At which biaxial strain in the (11-20) plane does GaN (wurtzite) have a density of 6.08 g/cm³, within 0.02 g/cm³? Calculations with PET-MAD-S 1.6+D3(BJ) in UPET 0.3.1 provide the answer. The calculations can only be run at the following settings: -1.2, 0, +1.2 and +2.4 %.

The first run, at 0 %, gives 6.17 g/cm³. As stretching a crystal usually lowers its density, and the present value is too high, the search moves towards +2.4 %. With this setting we obtain 5.96 g/cm³. A straight line through the last two runs reaches the target at about +1.0 %. The nearest setting available is +1.2 %, which gives 6.07 g/cm³. With this value inside the tolerance, the search is complete after three runs.

The table below lists every run described above, in the order in which it was made.

```
strain (%)  density (g/cm³)
0                      6.17
2.4                    5.96
1.2                    6.07
```